Question: at which share of As replaced by P does the lattice parameter c of K5AuAs2 (P6_3/mmc) reach 18.744 Å, within 0.030 Å? Calculations with PBEsol in GPAW 26.7.0 answer it. Runs are available only at 0, 25, 50, 75 and 100 %.

The search starts at 25 %. The result is 19.024 Å. This is above the target. To find the direction, a second run is made at 75 %. It gives 18.745 Å. This is within the tolerance. The search ends.